**Matching a required band gap among crystals that contain aluminium**

Which of 14 crystals that contain aluminium has a band gap of 2.2 eV, within 0.1 eV? The band gap is calculated with LDA in CP2K, one candidate at a time.

Earlier calculations give the mean nearest-neighbour distance of each candidate:

| candidate | structure | mean nearest-neighbour distance (Å) |
|---|---|---|
| AlGaCu2S4 | I-4 | 2.2544 |
| ScAlO3 | R3c | 1.8934 |
| AlSb | Cmcm | 2.7551 |
| AlInBSb3 | Cc | 2.4181 |
| Al3AsP2 | P3m1 | 2.3637 |
| AlBP2 | Amm2 | 1.9759 |
| Al5BP6 | Cm | 2.1839 |
| Al2In2SbP3 | Amm2 | 2.4448 |
| Al2GaAs2P | I-4m2 | 2.3988 |
| MnAl | CsCl type | 2.4875 |
| Al2GaBAs4 | Cm | 2.2557 |
| ScAl2GaN4 | P3m1 | 1.9122 |
| ScAlN2 | P-4m2 | 1.9495 |
| AlGa5N6 | P3m1 | 1.9202 |

Among crystals that contain aluminium, a larger mean nearest-neighbour distance has mostly gone with a smaller band gap in earlier results, and the search uses this as a guide. The calculation for Al5BP6 comes first and yields 1.1 eV. This is too low, so the next candidate has a smaller mean nearest-neighbour distance: ScAlN2, at 1.9495 Å. It gives 2.0 eV. A straight line through the two latest results gives about 1.8974 Å for the mean nearest-neighbour distance. The nearest candidate left, ScAlO3 at 1.8934 Å, gives 4.7 eV. A linear estimate from the last two results points to a mean nearest-neighbour distance of about 1.9453 Å. The closest remaining candidate is AlGa5N6, at 1.9202 Å, which gives 2.2 eV. The result lies within the tolerance, so this crystal is the one sought. The search took four runs.